The question was which of 14 crystals of space group C222 had a maximum zone-centre phonon frequency without LO shift of 395.83 cm⁻¹, within 7.00 cm⁻¹. We calculated the maximum zone-centre phonon frequency without LO shift one candidate at a time, with PET-OMAD-S in UPET. We already had the mean atomic mass for each candidate, as the table below shows.

```
candidate    mean atomic mass (u)
NbV2Si6                     40.37
Al6SbAsP4                   40.21
ZrTa2MoSi8                  64.48
Ta2NbSi6                    69.26
AlGa2In3P6                  58.06
Al8Cu3Pt                    50.13
AuPdSn8                    125.31
Ta2VSi6                     64.59
TiTa2Si6                    64.25
TiV2Si6                     35.36
Ga3Ge2BiSe8                 85.37
W2MoSi6                     70.24
HfTa2Si6                    78.77
AlGa2In3Sb6                103.45
```

The choice was guided by earlier results for crystals of space group C222, where those with a higher mean atomic mass mostly had a lower maximum zone-centre phonon frequency without LO shift.

The search began with AlGa2In3P6, at 408.23 cm⁻¹.

That was too high, so the next crystal had a higher mean atomic mass. It was TiTa2Si6, with 64.25 u, and it gave 397.02 cm⁻¹.

So this was the crystal we had been looking for.